The question was at which strain along [100] under uniaxial stress the transverse strain of ZrTiSi4 (F222) reaches 0.277 %, within 0.040 %. We answered it with PBE calculations in VASP. Runs were only possible at -2.4, -1.2, +1.2 and +2.4 %.

The search began at -1.2 %. The result was 0.196 %.

Because a crystal that is stretched in one direction usually shrinks across it and the last result was too low, the next setting followed directly: -2.4 %. Its run gave 0.406 %.

Results for -2.4 % and -1.2 %, two neighbouring settings, enclosed the target of 0.277 %. Both lay outside the tolerance, so the search stopped without a match. Of the two, -1.2 % was closer with 0.196 %, and a linear estimate put the target at about -1.7 %.